Adjustment of the lattice parameter c of RuMoN2 (R-3m) by variation of the pressure

It is to be determined at which pressure a lattice parameter c of 13.314 Å ± 0.007 Å is obtained for RuMoN2 (R-3m). PBEsol calculations are run in VASP 6.6.1 for this. Only the settings 0, 2, 4, 6 and 8 GPa can be used for the runs.

At 8 GPa, a value of 13.186 Å is found in the first run.

Because pressure usually shortens the lattice parameters, a value that is too low indicates on which side the next setting should lie. The setting 6 GPa was taken and yielded 13.217 Å.

Linear estimation from the last two runs points to about -0.3 GPa, so 0 GPa is used as the nearest setting. This yields 13.316 Å.

The target of 13.314 Å is met at 0 GPa, with 13.316 Å. Three runs were needed.